Which of 9 crystals with the antifluorite structure comes to a band gap of 1.874 eV, give or take 0.100 eV? To find out, LDA calculations in Elk are run for one candidate at a time. Before these calculations, each structure was relaxed with PBE.

The candidates are listed below together with their known mean atomic mass.

| candidate | mean atomic mass (u) |
|---|---|
| Li2Se | 31.0 |
| Li2O | 10.0 |
| Al2Pt | 83.0 |
| Li2Te | 47.2 |
| Mg2Pb | 85.3 |
| Na2S | 26.0 |
| Al2Au | 83.6 |
| K2Te | 68.6 |
| Li2S | 15.3 |

Earlier results for crystals with the antifluorite structure show that those with a higher mean atomic mass mostly have a smaller band gap, and this guides the choice of candidates.

1. The calculation for Al2Au, the first candidate, yields a band gap of 0.000 eV.
2. To bring the result up, a crystal with a lower mean atomic mass is needed, and Li2Te, with a mean atomic mass of 47.2 u, gives 2.383 eV.
3. Since the result lies above the target, the next candidate should have a higher mean atomic mass. The crystal K2Te, with 68.6 u, gives 1.895 eV.

The result lies within the allowed deviation from the target, and this crystal ends the search.